## The biaxial strain in the (110) plane at which MgO (rock salt) attains a prescribed mean nearest-neighbour distance

The mean nearest-neighbour distance of MgO (rock salt) is to be brought to 2.1297 Å, within 0.0010 Å, by choosing the biaxial strain in the (110) plane. Calculations use PBEsol in VASP 6.6.1. Only the settings 0, +1.2, +2.4 and +3.6 % are available for calculation.

Run 1 is at 0 % and gives 2.1049 Å. The search has so far given a value that is too low. We used the fact that stretching a crystal usually moves its atoms apart to choose the next setting. That setting is +2.4 %. The result is 2.1212 Å. The last two runs, joined by a straight line, point to about +3.7 %. The closest available setting, +3.6 %, gives 2.1302 Å. The target is met at +3.6 %, with 2.1302 Å. In total, three runs were made.